The question considered here is which of 13 films that contain strontium reaches a surface energy of 0.536 J/m² to within 0.020 J/m². Calculations in SevenNet with SevenNet-0 address it, candidate by candidate. The mean nearest-neighbour distance of each candidate is known from earlier calculations and is listed in the following table.

| candidate | crystal structure | film | mean nearest-neighbour distance (Å) |
|---|---|---|---|
| SrNb2PbO6(100) | I-42m | 8.6 Å | 2.101 |
| SrSi2(110) | I4_1/amd | 7.9 Å | 2.609 |
| Sr2ZnCu2S2O2(100) | I4/mmm | 7.9 Å | 2.252 |
| SrS(110) | rock salt | 4.2 Å | 2.805 |
| BaSrI2F2(010) | P2_1/m | 6.8 Å | 2.679 |
| SrF2(110) | fluorite | 8.2 Å | 2.447 |
| Sr4As2O(100) | I4/mmm | 7.2 Å | 2.756 |
| Sr2ScBiO6(11-20) | R-3 | 11.6 Å | 2.150 |
| SrAg2Si2(100) | I4/mmm | 8.8 Å | 2.631 |
| NaSrP(10-10) | P-62m | 20.0 Å | 2.957 |
| SrCa3(111) | Cu3Au type | 9.7 Å | 3.927 |
| Sr4Sb2O(100) | I4/mmm | 12.5 Å | 2.848 |
| Sr2TiO4(100) | I4/mmm | 3.9 Å | 2.058 |

Among films that contain strontium, a larger mean nearest-neighbour distance has generally been found to accompany a lower surface energy in earlier results. The selection of candidates is guided accordingly.

The calculation for SrAg2Si2(100), taken first, gives 0.704 J/m². Since the result exceeds the target, the next candidate is chosen with a larger mean nearest-neighbour distance. This is NaSrP(10-10), with a mean nearest-neighbour distance of 2.957 Å, and its calculation yields 0.532 J/m². The result matches the target of 0.536 J/m² within the tolerance, so this crystal is identified as the one sought.